### Target mean nearest-neighbour distance of MoSeS (Cm): scan over biaxial strain in the (100) plane

Calculations with PBE+D3(BJ) in VASP were run for MoSeS (Cm) to find the biaxial strain in the (100) plane giving a mean nearest-neighbour distance of 2.4340 Å, within 0.0010 Å. Runs could be carried out only at -3.6, -2.4, -1.2 and 0 %.

Starting at -2.4 %, the calculation returned 2.4269 Å.

The result was too low, and it is known that stretching a crystal usually moves its atoms apart. The search therefore moved to 0 %, which gave 2.4414 Å.

A linear estimate from the last two runs put the target at about -1.2 %, so we ran at -1.2 %, the closest setting available. It gave 2.4340 Å.

With this result inside the tolerance, the search was complete after three runs.